The product of resistivity and mean free path of TaV2 (cubic Laves) as we varied the biaxial strain in the (001) plane

We wanted to find the biaxial strain in the (001) plane at which TaV2 (cubic Laves) had a product of resistivity and mean free path of 8.676 ×10⁻¹⁶ Ω m², give or take 0.040 ×10⁻¹⁶ Ω m². For that we ran PBEsol in the unnamed plane-wave code. Only the settings 0, +1, +2 and +3 % are admissible for the calculations.

The first run, at 0 %, gave 8.556 ×10⁻¹⁶ Ω m². That first run, at the outermost setting, gave a value that was too low. Nothing lay past it, so we went the other way to +2 %, and the result was 9.562 ×10⁻¹⁶ Ω m². With the target caught between the runs at 0 % and +2 %, the next step was +1 %, between them. The result was 8.657 ×10⁻¹⁶ Ω m². That was within the tolerance, so we stopped there. Interpolated between the runs, the exact value of 8.676 ×10⁻¹⁶ Ω m² sat at about +1.02 %.